### Pressure as a means to set the lattice thermal conductivity at 300 K of KLiTe (P4/nmm)

PET-OMat-S calculations with UPET locate the pressure giving KLiTe (P4/nmm) a lattice thermal conductivity at 300 K of 3.41 W/(m K) (tolerance 0.20 W/(m K)). The accessible settings are restricted to 0, 1, 2 and 4 GPa.

The first run, at 0 GPa, gives 1.87 W/(m K). Since the first run used an end setting and fell short, the remaining candidates lie on one side only. The next run, at 1 GPa, gives 2.65 W/(m K). The linear estimate is about 2.0 GPa. Its nearest available setting, 2 GPa, returns 3.48 W/(m K). With this result within tolerance, the search for 3.41 W/(m K) ends.